Finding the pressure at which Cu2PBr (P-6m2) attains a target mean nearest-neighbour distance

The question here is at which pressure the mean nearest-neighbour distance of Cu2PBr (P-6m2) reaches 2.2839 Å, within 0.0020 Å. I answered it with PBE+D3(BJ) calculations in VASP. I could run the calculations only at the following settings: 0, 2, 4 and 6 GPa.

At 0 GPa, the first calculation yielded 2.2989 Å. The last result was too high, and because pressure usually brings the atoms closer together, the following run used 2 GPa. It returned 2.2847 Å. Since this value lies within the tolerance, no further runs were needed, and the search took two runs in total.